### On the biaxial strain in the (11-20) plane at which MnZn4S5 (P3m1) attains a set volume per atom

For MnZn4S5 (P3m1), the biaxial strain in the (11-20) plane is varied until the volume per atom equals 19.458 Å³ within 0.020 Å³. All runs use MACE-MPA-0+D3(BJ) in MACE. Calculations are possible at -2.4, -1.6, -0.8 and 0 % and at no other setting.

First, −2.4 % is tried, giving 19.327 Å³. So far the result is too low. It is known that stretching a crystal usually gives it more volume. The next setting was therefore −1.6 %, which gave 19.459 Å³. This result lies within the tolerance, so no further runs are needed. Total: two runs. Interpolation between runs puts exactly 19.458 Å³ at about −1.606 %.